For GaIn3Te2Se2 (P3m1), find the biaxial strain in the (0001) plane that gives a mean nearest-neighbour distance of 2.7031 Å, to within 0.0005 Å. You compute each setting with PBE+D3(BJ) in GPAW. Only the settings 0, +0.5, +1 and +1.5 % are available for runs.

The search begins at 0 %, which gives 2.6923 Å. So far the result is too low. We know that stretching a crystal usually moves its atoms apart. This tells us which side to search, and the next run uses +1 %, which gives 2.6994 Å. Drawing a straight line through the last two results puts the target near +1.52 %. The run at +1.5 %, the nearest setting, gives 2.7029 Å. The value is within the tolerance, and the search ends after three runs.